## Matching a required longitudinal speed of sound within a set of crystals that contain zinc

The task is to find which of 12 crystals that contain zinc has a longitudinal speed of sound of 5.94 km/s, within 0.10 km/s. The longitudinal speed of sound is calculated with SevenNet-0 in SevenNet, one candidate at a time.

The table below lists the volume per atom of each candidate, as known from earlier calculations.

\begin{tabular}{lrr}
\hline
candidate & structure & volume per atom (Å³) \\
\hline
MgZn2SnO4 & C2/m & 12.152 \\
ZnGeO3 & R-3 & 10.350 \\
MgZnSe2 & R3m & 25.275 \\
Zn2GaNO2 & Cmc2\_1 & 12.239 \\
Rb2ZnSeSO6 & R-3m & 15.899 \\
ZnCd2HgTe4 & P3m1 & 34.746 \\
Zn2CuO3 & Cm & 12.190 \\
Zn3O4 & Fd-3m & 11.193 \\
MgZnGa4O8 & F-43m & 10.804 \\
Na2ZnGeO4 & C222\_1 & 14.117 \\
Mg2ZnCd3Se6 & P2/m & 23.069 \\
ZnSnTeSe & R3m & 28.466 \\
\hline
\end{tabular}

For crystals that contain zinc, previous results indicate that the volume per atom and the longitudinal speed of sound tend to move in opposite directions, those with a larger volume per atom mostly having a lower longitudinal speed of sound. We use this to pick candidates. First we calculate ZnSnTeSe, which gives 3.23 km/s. The result lies below the target. We therefore turn to a crystal with a smaller volume per atom, namely Zn3O4 (11.193 Å³), and obtain 5.82 km/s. Joining the last two results by a straight line, we expect the target at a volume per atom of about 10.393 Å³. Among those left, ZnGeO3 (10.350 Å³) is nearest and gives 5.94 km/s. With this, the crystal that matches the target of 5.94 km/s has been found.